Which of 9 crystals that contain tin has an orbital moment of the most magnetic element of 0.0815 μB, within 0.0020 μB? We answer this by calculating the orbital moment of the most magnetic element with PBEsol in VASP, one candidate after the other.

The following table gives the maximum atomic spin moment for each candidate, as obtained in earlier calculations.

| candidate | structure | max. spin moment of an atom (μB) |
|---|---|---|
| Fe6SiSn | R-3m | 2.49 |
| MnNi6Sn | P4/mmm | 3.08 |
| Mn3Ge2Sn | P6/mmm | 1.99 |
| Fe3Sn | P6_3/mmc | 2.21 |
| FeSn | P6/mmm | 1.78 |
| MnAu2Sn | Heusler | 3.90 |
| Fe6SiSn2 | P-62m | 2.30 |
| CaCoNiSn2 | I-4m2 | 0.78 |
| Mn3Sn | P6_3/mmc | 1.65 |

Earlier results for crystals that contain tin show that those with a larger maximum atomic spin moment mostly have a lower orbital moment of the most magnetic element. This guides which candidate to try next.

We start with Mn3Sn, which gives 0.0200 μB. The target lies above this result, so the search continues with CaCoNiSn2, which has a smaller maximum atomic spin moment of 0.78 μB. It yields 0.0828 μB. This crystal therefore meets the target of 0.0815 μB, and the search is complete after two runs.